**Setting the volume per atom of Zr4In5Co2 (P2/m) by adjusting the biaxial strain in the (001) plane**

We look for the biaxial strain in the (001) plane that brings the volume per atom of Zr4In5Co2 (P2/m) to 21.061 Å³, allowing a deviation of 0.060 Å³. Each run uses PBE in SIESTA. Only the settings -1.5, 0, +1.5 and +3 % are available for the runs, so the answer has to be one of these.

A first run is made at 0 %, and it gives 20.677 Å³. It is known that stretching a crystal usually gives it more volume. Since the value so far is too low, this points the search toward +1.5 %, and that setting gives 21.080 Å³. No more runs are needed, since this result is within the tolerance of the target.